Here we search for a mean nearest-neighbour distance of 2.5174 Å, within 0.0300 Å, among 12 crystals that contain cadmium. Candidates are calculated one at a time with MACE-MPA-0 in MACE. Each candidate comes with a known mean atomic mass, shown in this table.

| candidate | structure | mean atomic mass (u) |
|---|---|---|
| MgCdSn2Se4 | Cmmm | 86.3 |
| MgZnCd2Te2Se2 | P1 | 91.0 |
| MgZn2CdSe4 | P3m1 | 72.9 |
| La2CdSnO6 | P4/mmm | 60.5 |
| CdSiN2 | P3m1 | 42.1 |
| Sr2CdOsO6 | Fm-3m | 57.4 |
| Ca4CdO5 | Immm | 35.3 |
| Cd2Bi2S4IBr | Cm | 97.8 |
| Lu2CdS4 | spinel | 84.4 |
| MgZn3Cd2O6 | P31m | 45.1 |
| CaZn5CdPt5 | P3m1 | 121.2 |
| BeCdSnPbAs4 | I-4 | 93.4 |

Earlier results for crystals that contain cadmium show that those with a higher mean atomic mass mostly have a larger mean nearest-neighbour distance. We use this to guide the choice.

For La2CdSnO6, our first candidate, the calculation gives 2.1960 Å. Too low. Next is MgCdSn2Se4, whose mean atomic mass is higher, at 86.3 u. Its result is 2.8804 Å. Drawing a straight line through the last two points, we expect the target at a mean atomic mass of about 72.6 u. We pick MgZn2CdSe4, whose mean atomic mass of 72.9 u is nearest, and get 2.5368 Å. The result is within the tolerance, and this crystal is the one the search was after.